To find the share of Zn replaced by Cd at which Zn5TeS4 (I-4m2) attains a density of 5.10 g/cm³, within 0.02 g/cm³, we performed a series of PBEsol calculations with the unnamed code. Since runs are possible only at 0, 40, 60, 80 and 100 %, the answer is restricted to these values.

The search started from 0 %, which gives a value of 4.65 g/cm³. The opening run used an extreme setting and fell short of the target. This left settings on only one side to test, so 60 % was tried next and yielded 5.01 g/cm³.

The straight line defined by the last two results crosses the target at approximately 75 %, so the next run was made at 80 %, the nearest available setting. It yields 5.09 g/cm³. The result is thus within the tolerance, and the search concluded after three runs in total.